We want to find the strain along [110] under uniaxial stress at which the minimum direct gap of SiC (zinc blende) comes to 4.40 eV, to within 0.02 eV, and use LDA (VWN) calculations in FLEUR for this purpose. These calculations start from structures relaxed with PBEsol, not with the method used for the properties themselves. We cannot choose the setting freely, because runs are possible only at 0, +1, +2 and +3 %.

A first calculation at +2 % yields 4.34 eV. This value lies below the target. One run alone does not tell us in which direction to go, so we try 0 % next and obtain 4.51 eV. From a straight line through the two latest points, the target should lie near +1.3 %. The closest setting available, +1 %, yields 4.43 eV. The search therefore ends without a setting that reaches the target within the tolerance. The results for +1 % and +2 %, which sit next to each other in the range, bracket the target of 4.40 eV, but both lie outside the tolerance. The best we can report is +1 %, with 4.43 eV, and a linear interpolation places the target at roughly +1.3 %.

The runs described above are listed in the next table in the order in which they were made.

| strain (%) | minimum direct gap (eV) |
|---|---|
| 2 | 4.34 |
| 0 | 4.51 |
| 1 | 4.43 |